Which of these 12 crystals of space group P4/mmm has a formation energy of -2.46 eV/atom, give or take 0.10 eV/atom? One candidate at a time, PBEsol calculations in Quantum ESPRESSO 7.5 answer that.

Already known for every crystal is the mean atomic mass, given in the table below.

```
candidate   mean atomic mass (u)
Mg2ScNbO6                     28
Ag6AsP                        94
Al5PtW2                       87
Cu3Pt                         96
Ta4Co4NiRu                   112
La2ScRuO6                     52
TaWCN                         98
Ag2Au3                       161
Li2TiWO6                      34
Mn2Pd5Pt                     105
Fe3Pd4Pt                      99
TiTaAl2                       71
```

For crystals of space group P4/mmm, earlier results suggest that a higher mean atomic mass usually comes with a higher formation energy, so the choice follows that trend.

I began with TiTaAl2 and got a formation energy of -0.32 eV/atom.

Too high. Moving to a lower mean atomic mass, the next candidate is Mg2ScNbO6 at 28 u, giving -2.49 eV/atom.

It falls within the tolerance, so the crystal has been found.